The question is which of 12 crystals of three elements has a bulk modulus of 78 GPa, to within 5 GPa. The bulk modulus is calculated for one candidate at a time with PET-OMat-S+D3(BJ) in UPET.

Earlier calculations give the following values of volume per atom for the candidates.

\begin{tabular}{lrr}
\hline
candidate & structure & volume per atom (Å³) \\
\hline
Al3InN4 & P-43m & 11.6 \\
Hf3SeS5 & Cm & 22.1 \\
ScAgBr4 & P2/m & 28.0 \\
Al2SeS & P-6m2 & 22.9 \\
HgPbSe2 & P3m1 & 31.9 \\
PbBi6S10 & R-3m & 25.6 \\
HfSeS & P-3m1 & 22.9 \\
MgGeN2 & P3m1 & 12.0 \\
BeMoO4 & F-43m & 19.8 \\
Al5Sb2P3 & I-4m2 & 23.5 \\
In3BN4 & Cmc2\_1 & 12.4 \\
InPS4 & I-4 & 23.6 \\
\hline
\end{tabular}

Among crystals of three elements, a larger volume per atom has mostly gone with a lower bulk modulus in earlier results. The search uses this as a guide. Starting with Al2SeS: 32 GPa. That is too low, so a crystal with a smaller volume per atom is next: BeMoO4, whose volume per atom is 19.8 Å³. It gives 80 GPa. This crystal is the one sought, and the search ends.